## Which strain along [0001] under uniaxial stress gives V3AlO6 (R3) the volume per atom we want?

At which strain along [0001] under uniaxial stress does the volume per atom of V3AlO6 (R3) reach 10.349 Å³, to within 0.006 Å³? Calculations with SevenNet-0 in SevenNet can answer that. Runs are possible at -1.2, 0, +1.2 and +2.4 %, and at no other settings.

The first run, at 0 %, gives 10.266 Å³.

The result so far is too low, and physics points the way: stretching a crystal usually gives it more volume. Moving accordingly to +2.4 % gives 10.349 Å³.

This lands close enough to the target of 10.349 Å³, and the search stops there.